The task is to find the pressure at which CS2 (rutile) has a band gap of 2.249 eV, to within 0.020 eV. Each run uses rVV10 in Quantum ESPRESSO 7.5. Runs can only be done at 0, 0.5, 1, 1.5 and 2 GPa. Nothing in between is available.

At 0 GPa, the first calculation yields 2.545 eV.

With the first run at an extreme setting giving too high a value, there was only one way to go, and 0.5 GPa was run next, giving 2.381 eV.

A straight line through the two latest runs crosses the target at about 0.90 GPa. The run at 1 GPa, nearest to this, gives 2.254 eV.

This lies within the tolerance, and the search ends.